This section searches 12 crystals that contain scandium for an effective hole mass of 0.44 mₑ, with a tolerance of 0.05 mₑ. The calculations use r2SCAN in VASP 6.6.1 and proceed candidate by candidate.

Earlier calculations give the band gap of every candidate. These values are collected in the following table.

| candidate | structure | band gap (eV) |
|---|---|---|
| ScTaSiGeO8 | I-4m2 | 4.28 |
| LaSc3Al4O12 | Im-3m | 2.10 |
| ScTaSn2O6 | Fm-3m | 2.22 |
| Sc3AlGaN5 | Cmcm | 0.76 |
| MgSc2PbO6 | Imm2 | 0.94 |
| ScGaIn2O6 | R3 | 2.99 |
| Y7ScIn4N12 | I4/mmm | 0.54 |
| ScTaPb2O6 | C2/m | 2.80 |
| ScPdP | half-Heusler | 0.68 |
| Sc2AgAsSe2 | I-4m2 | 1.28 |
| YSc2N3 | C2/c | 0.43 |
| Y2ScAl2InN6 | C2/m | 1.48 |

The choice is guided by a trend seen in earlier results for crystals that contain scandium. In these, the effective hole mass is mostly larger where the band gap is larger.

The first candidate is LaSc3Al4O12. Its effective hole mass comes out as 0.72 mₑ. Too high a result points to a crystal with a smaller band gap. The choice is Y2ScAl2InN6, with 1.48 eV. It yields 0.44 mₑ. This value is close enough to the target of 0.44 mₑ. The search among the crystals ends here.